Which strain along [110] under uniaxial stress gives KFe2As2 (I4/mmm) a volume per atom of 19.579 Å³, within 0.020 Å³, is determined here by calculations with MACE-MPA-0 in MACE 0.3.16. Runs could be performed at -4.5, -3, -1.5 and 0 % and at no other settings.

To begin with, a run at 0 % gives 19.959 Å³.

Here the value was too high, and stretching a crystal usually gives it more volume. The next setting chosen on that basis was −1.5 %, giving 19.828 Å³.

Drawing a straight line through the last two results puts the target near −4.4 %, so the next run is at −4.5 %, the closest setting available. It gives 19.572 Å³.

Since this is within the tolerance of the target value, the search was complete after three runs.